Finding the biaxial strain in the (0001) plane that gives RhMo (R-3m) a chosen minimum optical phonon frequency

At which biaxial strain in the (0001) plane does the minimum optical phonon frequency of RhMo (R-3m) reach 110.3 cm⁻¹, within 0.4 cm⁻¹? This section answers the question with PET-OMAD-S calculations in UPET 0.3.1. The set of allowed settings is limited to -1, 0, +1 and +2 %.

We start at +2 %. This gives 109.1 cm⁻¹.

The first run was made at an extreme setting, and the result was below the target. This leaves settings on one side only. We therefore try 0 % next and obtain 113.9 cm⁻¹.

The target is bracketed by the runs at 0 % and +2 %. A run at +1 %, in between, gives 110.1 cm⁻¹.

With 110.1 cm⁻¹ at +1 %, the target is reached, and the search is complete.